Which pressure gives TiWO5 (I4mm) a change in volume per atom of -2.653 %, within 0.500 %? Calculations with PBEsol in Quantum ESPRESSO settle this. We can run the calculations only at 4, 8, 12 and 16 GPa.

We begin with 8 GPa, which gives -5.616 %. Since the value is too low and one point gives no direction, we add a run at 16 GPa, which yields -12.723 %.

From the last two runs, a linear estimate gives about 4.7 GPa. The nearest setting we can use is 4 GPa, and it gives -2.870 %. That is within the tolerance, so no further runs are needed.